# A target formation energy among crystals that contain gallium

The question is which of 16 crystals that contain gallium has a formation energy of -0.49 eV/atom, within 0.05 eV/atom. We calculate the formation energy one candidate at a time, with LDA in CP2K. The following table lists the volume per atom for each candidate, taken from earlier calculations.

| candidate | volume per atom (Å³) |
|---|---|
| Ga2InSb2As (Cm) | 27.72 |
| AlGa2InP4 (Cm) | 21.01 |
| CaGaSiH (P3m1) | 15.94 |
| Ga6As4PN (Pm) | 19.63 |
| AlGaSbP (R3m) | 23.89 |
| MgGaIn2 (I-4m2) | 21.72 |
| YAl2GaN4 (P-42m) | 12.10 |
| Al3Ga2InTe6 (Cm) | 25.03 |
| Ga3AsP2 (I-4m2) | 20.51 |
| GaGe2BiTe5 (R3m) | 27.93 |
| AlGaCu2O4 (P-3m1) | 10.18 |
| GaInSbAs (Cm) | 27.78 |
| Ga2In4As3P3 (P3m1) | 24.47 |
| GaAlN2 (Cm) | 10.69 |
| GaTlAsP (Pmm2) | 24.27 |
| MgGaInSnN4 (Pm) | 13.35 |

Among crystals that contain gallium, a larger volume per atom has mostly gone with a higher formation energy in earlier results. We use this to decide which candidate to try. First we calculate Ga3AsP2 and obtain -0.39 eV/atom. We are above the target, so we move to a smaller volume per atom and take Ga6As4PN (19.63 Å³). The result is -0.31 eV/atom. The result for Ga6As4PN moved away from the target, against the rule of thumb, so the volume per atom is not all that counts. We continue with the search. We are above the target, so we move to a smaller volume per atom and take CaGaSiH (15.94 Å³). The result is -0.49 eV/atom. This crystal satisfies the requirement, and we can stop after three runs.